This search fixes the pressure for which Al2CuSnS5 (P3m1) reaches a lattice parameter c of 14.69 Å, give or take 0.04 Å. Calculations: rev-vdW-DF2, Quantum ESPRESSO. The setup allows runs at 0, 2, 4 and 8 GPa and at no other settings.

At 0 GPa the calculation returns 14.99 Å. The current value is too high. Because pressure usually shortens the lattice parameters, the search continues with 4 GPa and gets 14.48 Å. The linear estimate from the last two runs points to 2.4 GPa. We run at 2 GPa, the closest setting we have, and get 14.68 Å. The value is close enough to 14.69 Å, so the search closes after three runs.